Finding the biaxial strain in the (0001) plane at which In2SeS (P-6m2) reaches a wanted band gap

Here I determine the biaxial strain in the (0001) plane at which In2SeS (P-6m2) reaches a band gap of 0.181 eV, within 0.030 eV, by calculation with PBE+D3 in Quantum ESPRESSO 7.5. I took the crystal structures from earlier relaxations with PBE+D3(BJ). I can only carry out calculations at 0, +1, +2 and +3 % and at no other setting.

At 0 % I obtain 0.517 eV. Starting from the extreme setting gave a value that is too high, so I move inward to +2 %. The result is 0.174 eV. The result lies within the tolerance, and I end the search. If I interpolate between the runs, the value 0.181 eV falls at about +1.96 %.